**Screening crystals of three elements for a given volume per atom**

The aim is to find, among 13 crystals of three elements, one with a volume per atom of 17.967 Å³, within 0.700 Å³. Candidates are calculated one after the other with PBE in Quantum ESPRESSO. For each candidate, the mean atomic mass is known in advance. The table lists it.

| candidate | structure | mean atomic mass (u) |
|---|---|---|
| Hg5Se3S2 | I-4m2 | 130.4 |
| SrNi2As2 | I4/mmm | 71.0 |
| ScBiO3 | R3c | 60.4 |
| CrGeO4 | Cmmm | 31.4 |
| Sr3Ni2O5 | Immm | 46.0 |
| CdCuSb | half-Heusler | 99.2 |
| LiTaO3 | C2/m | 47.2 |
| BaHfS3 | P6_3/mmc | 82.4 |
| B3PN2 | Cm | 15.2 |
| GaIn2As3 | P3m1 | 87.4 |
| In2Si2O7 | Fd-3m | 36.2 |
| Hf6AgBi2 | P-62m | 177.4 |
| MgZnS2 | R3m | 38.5 |

Among crystals of three elements, a higher mean atomic mass has mostly gone with a larger volume per atom in earlier results. The search uses this as a guide.

The calculation for In2Si2O7 comes first and yields 9.829 Å³. This is too low, so the next candidate has a higher mean atomic mass: GaIn2As3, with 87.4 u. It gives 27.662 Å³. A straight line through the two latest results gives a mean atomic mass of about 59.6 u. ScBiO3 comes nearest with 60.4 u, and its result is 14.078 Å³. A straight line through the last two results puts the target at a mean atomic mass of about 68.1 u. Of the remaining candidates, SrNi2As2 comes nearest (71.0 u) and gives 18.411 Å³. With this result inside the tolerance, the crystal is identified and the search is complete after four runs.